## Finding the biaxial strain in the (010) plane that gives TiSiN2O (Cc) a target band gap

At which biaxial strain in the (010) plane does the band gap of TiSiN2O (Cc) come to 2.27 eV, within 0.01 eV? Calculations with LDA in Quantum ESPRESSO 7.5 answer the question. Before these calculations, we relax all crystal structures with r2SCAN. Runs exist only at the following settings: -1.2, 0, +1.2 and +2.4 %.

The search begins at 0 %, which gives 2.43 eV. Since the value is too high and one run gives no direction, the next run goes to +1.2 %. It returns 2.36 eV. The last two runs, joined by a straight line, point to about +2.7 %. The closest available setting, +2.4 %, gives 2.27 eV. This value falls within the tolerance of the target, so the search ends here after three runs.